Our question concerns TeH4C9N2 (C2/m): what biaxial strain in the (001) plane brings its in-plane stress to 0.34 GPa, give or take 0.08 GPa? To find out, we run r2SCAN+D3(BJ) calculations in the unnamed plane-wave code. For this task, the runs have been set up at -2, -1, +1 and +2 % and at no other settings.

A first run at −1 % gives a value of −0.44 GPa.

Since the value is too low and more stretching needs more tensile stress, there is no need to test settings on the other side. The next run, at +1 %, produces 0.30 GPa.

That is close enough to the target of 0.34 GPa, and the search stops after two runs.